# Finding the biaxial strain in the (10-10) plane that gives AlBAsN (R3m) the wanted density

I want to know at what biaxial strain in the (10-10) plane the density of AlBAsN (R3m) comes to 4.08 g/cm³, within 0.01 g/cm³, and I determine this from r2SCAN calculations run in VASP. For this check, calculations are possible at 0, +0.8, +1.6 and +2.4 % only, and I cannot add intermediate settings.

The first run, at 0 %, gives 4.25 g/cm³.

The value so far is too high. Since stretching a crystal usually lowers its density, I moved to +1.6 %, which gave 4.14 g/cm³.

From the last two runs, a linear estimate points to about +2.47 %, so I chose +2.4 % as the nearest available setting. It gives 4.08 g/cm³.

This is close enough to the target of 4.08 g/cm³, and the search ends after three runs.